Calculations with PBE in the unnamed code were used to find the share of In replaced by Al that brings the band gap of GaIn3N4 (Cm) to 0.875 eV within 0.200 eV. Calculations are available only at 0, 33.3, 66.7 and 100 %.

A first run was made at 66.7 %. It gives 1.782 eV. This is above the target. A single run does not show which direction to take, so a second run was made at 33.3 %, giving 0.740 eV. The result agrees with the target of 0.875 eV within the tolerance, so no further runs were made. Interpolation between the runs places exactly 0.875 eV at about 37.6 %.